## Matching a target electron affinity in Hf2CN4 (P-3m1) by varying the thickness of a film with (10-11) faces

The target is an electron affinity of 2.61 eV for Hf2CN4 (P-3m1), to within 0.01 eV. Runs with rMS-RPBEl in VASP at different values of the thickness of a film with (10-11) faces are used to locate it. The crystal structures used here had been relaxed beforehand with HSE06. The calculations are restricted to the following settings: 5.7, 8.5, 11.3 and 14.2 Å.

The initial setting is 5.7 Å, and it gives 2.31 eV. The starting setting was at one end of the range, and the value it produced is too low. This leaves only settings on one side to try. We therefore continue with 8.5 Å, which yields 2.38 eV. The change was in the right direction but too small, so we go on to 11.3 Å and obtain 2.53 eV. That moved in the right direction, though not far enough. Continuing to 14.2 Å gives 2.61 eV. Since this matches the target of 2.61 eV within the tolerance, no further runs are needed.